Among 10 crystals of space group Pm, we look for one whose formation energy comes to -1.094 eV/atom, allowing 0.030 eV/atom. The formation energy is obtained with r2SCAN+D3(BJ) in VASP 6.6.1, candidate by candidate. For every candidate the mean atomic mass is known in advance. The values are given below.

```
candidate       mean atomic mass (u)
Mo4Te6SeS                        105
Al2Ga6Te3Se3S2                    72
Hf2Sn2Te3Se2S3                   103
Nb2Mo2Te3Se5                      96
In3SbTe6                         123
W4TeSe3S4                        102
ZrHfMo2S8                         60
In2Bi2Te3S3                      113
Sb4Te3Se3                        111
Hf2Sn2Se3S5                       83
```

Earlier results for crystals of space group Pm show that those with a higher mean atomic mass mostly have a higher formation energy. This trend guides the choice of candidates.

For Hf2Sn2Te3Se2S3, the first candidate, the calculation gives -0.846 eV/atom. Since the value exceeds the target, the search moves to Hf2Sn2Se3S5, whose mean atomic mass of 83 u is lower. Its result is -1.092 eV/atom. The crystal sought is therefore this one, found within the tolerance of the target after two runs.